Here the question is which of 9 crystals of space group C2/c has a minimum direct gap of 1.2 eV, within 0.2 eV. To answer it, I calculate the minimum direct gap with r2SCAN in VASP 6.6.1, one crystal at a time. The following table lists the volume per atom for every candidate, as known from earlier calculations.

| candidate | volume per atom (Å³) |
|---|---|
| CaMgSi2O6 | 11.0 |
| KFeSe2 | 28.0 |
| Li7VAs4 | 17.8 |
| LiNbO3 | 12.0 |
| CaC2 | 16.2 |
| Al2SiO5 | 8.4 |
| K2Sb4S7 | 28.0 |
| NaMgBO3 | 9.8 |
| LiInSi2O6 | 11.3 |

Among crystals of space group C2/c, a larger volume per atom mostly goes with a smaller minimum direct gap, as earlier results show. This tells me which candidate to try. First I calculate LiInSi2O6, which gives 4.7 eV. Since the value is too high, I choose a crystal with a larger volume per atom, namely KFeSe2 at 28.0 Å³. Its result is 1.2 eV. This candidate is the one I wanted, found after two runs.